### Crystals of two elements: picking a crystal by its effective electron mass

The task is to find, among 10 crystals of two elements, one with an effective electron mass of 0.532 mₑ, to within 0.020 mₑ. Each candidate needs its own rSCAN calculation in GPAW. The table below lists the band gap of each candidate, taken from earlier calculations.

| candidate | structure | band gap (eV) |
|---|---|---|
| CuI | zinc blende | 1.6 |
| BP | wurtzite | 1.2 |
| KF | rock salt | 6.9 |
| InP | zinc blende | 1.0 |
| GeTe | R3m | 0.6 |
| AlN | rock salt | 5.4 |
| CdSe | zinc blende | 1.0 |
| Rb2Se | antifluorite | 2.1 |
| Si2Ge | P-3m1 | 0.8 |
| SiS2 | I-42d | 3.5 |

For crystals of two elements, previous calculations show that band gap and effective electron mass mostly rise together. A larger band gap thus points to a larger effective electron mass, and we choose accordingly.

First you compute CdSe and get 0.090 mₑ. The value is too low. Next is KF, whose band gap of 6.9 eV is larger, and the result is 0.544 mₑ. That matches the target of 0.532 mₑ, and the search ends after two runs.